The goal is a mean nearest-neighbour distance of 2.410 Å for PdSe2 (P2_1/c), give or take 0.001 Å. The question is what biaxial strain in the (010) plane gets there. We use r2SCAN+rVV10 calculations in VASP 6.6.1 to find out. Runs were possible at a fixed set of settings only. These were -3, -2, -1 and 0 %.

We start at 0 %. The result is 2.416 Å.

The current value is too high. Here the physics helps, since stretching a crystal usually moves its atoms apart. The next setting is therefore -2 %. It gives 2.403 Å.

Draw a straight line through the last two points. It reaches the target near -0.9 %. At -1 %, the nearest option, the result is 2.410 Å.

That is within the tolerance, and the search ends.

For reference, the table shows each run from the search above, in the order they were made.

```
strain (%)  mean nearest-neighbour distance (Å)
0                                         2.416
-2                                        2.403
-1                                        2.410
```